The electron affinity was to come to 4.864 eV, within 0.090 eV, for one of 12 films that contain silicon. The candidates were calculated singly with PBE in VASP. Before these calculations, the structures had been relaxed with r2SCAN.

Values of the band gap from earlier calculations are given below for all candidates.

| candidate | crystal structure | film | band gap (eV) |
|---|---|---|---|
| SiSn(100) | Imm2 | 8.4 Å, H-capped | 1.12 |
| Y2Si2O7(010) | P2_1/c | 10.8 Å | 4.19 |
| Si5Sn(010) | Imm2 | 5.9 Å, H-capped | 1.13 |
| SiGe(10-10) | P6_3mc | 10.2 Å, H-capped | 0.72 |
| Si2Ge2Br(0001) | – | 13 Å, H-capped, Br at the surface | 0.46 |
| SiO2(0001) | P3_221 | 9.1 Å | 3.82 |
| ZrSiO4(110) | I4_1/amd | 9.4 Å | 4.24 |
| LaTaSiGeO8(100) | I-4m2 | 6.9 Å | 2.99 |
| Si2Ge2F(0001) | – | 13 Å, H-capped, F at the surface | 0.54 |
| Si2Ge3Sn(100) | I-4m2 | 6.1 Å, H-capped | 1.02 |
| Si2Ge2Cl(0001) | – | 13 Å, H-capped, Cl at the surface | 0.52 |
| Si2Ge2H(0001) | – | 13 Å, H-capped, H at the surface | 0.71 |

Among films that contain silicon, earlier results had shown that the electron affinity was mostly smaller where the band gap was larger. The candidates were picked with this in mind.

LaTaSiGeO8(100) came first and gave an electron affinity of 4.033 eV. This was too low, so a crystal with a smaller band gap came next: Si5Sn(010), whose band gap was 1.13 eV. It gave 3.216 eV. With Si5Sn(010), the result moved away from the target despite its band gap. The rule of thumb did not hold here, and the search went on. Being too low, the result pointed to a smaller band gap. Si2Ge2Br(0001) (0.46 eV) was calculated next and gave 4.897 eV. The target was met by Si2Ge2Br(0001), at 4.897 eV, after three runs.